Here 11 crystals that contain carbon are checked one at a time for a Young's modulus of 237.18 GPa, to within 10.00 GPa, using MACE-MPA-0 in MACE.

Earlier calculations give the volume per atom for each candidate:

```
candidate   structure  volume per atom (Å³)
Ti4Cr4CN7        Amm2                   8.9
TiCO4           F-43m                  16.5
VMnAlC           P3m1                  11.5
Hf3TiCN3         I4mm                  11.3
Ti8C3N           C222                  13.2
Si2Ge4Sn3C         Cm                  23.3
Zr3Hf3C2N2         R3                  14.7
Co6PtRuC2      P4/mmm                  10.6
Hf2Ta3V2C7        R3m                  10.9
ScTi3C4          Cmmm                  10.8
Si3C             P3m1                  14.6
```

In earlier results for crystals that contain carbon, the Young's modulus was mostly lower where the volume per atom was larger. This helps decide which candidate to try. The first candidate is Hf3TiCN3. Its Young's modulus comes out at 444.92 GPa. Since the result is too high, we turn to TiCO4, which has a larger volume per atom (16.5 Å³). It gives 72.69 GPa. Drawing a straight line through the last two results, the target should lie near a volume per atom of 14.2 Å³. The closest remaining candidate is Si3C (14.6 Å³), which gave 103.51 GPa. That is below the target. A crystal with a smaller volume per atom should help, so VMnAlC (11.5 Å³) is next, giving 246.74 GPa. That matches 237.18 GPa within the tolerance, so this is our crystal.